Search for the biaxial strain in the (001) plane that gives MgO (rock salt) the wanted density

Here the question is at what biaxial strain in the (001) plane the density of MgO (rock salt) comes to 3.440 g/cm³ within 0.005 g/cm³, and it is answered by rigid-ion Morse calculations run in LAMMPS. Only the settings -0.8, 0, +0.8 and +1.6 % were accessible in the calculations.

At 0 %, the initial value is 3.511 g/cm³.

It is known that stretching a crystal usually lowers its density. With the current value too high, +1.6 % is chosen next and yields 3.439 g/cm³. This lies within the tolerance, so the search ends here.